## How the pressure sets the mean nearest-neighbour distance of Si4Ge2PbC3 (R3m)

The question is simple: for which pressure does the mean nearest-neighbour distance of Si4Ge2PbC3 (R3m) come to 2.074 Å, within a margin of 0.002 Å? Calculations with r2SCAN+rVV10 in VASP supply the answer. The choice is limited, as the calculations can be carried out only at 0, 2, 4, 6 and 8 GPa.

The first run, at 0 GPa, gives 2.092 Å. At this point the value is too high. It is well established that pressure usually brings the atoms closer together, so 4 GPa is the sensible next step. It gives 2.074 Å. The result is within the tolerance, so the search finishes after two runs.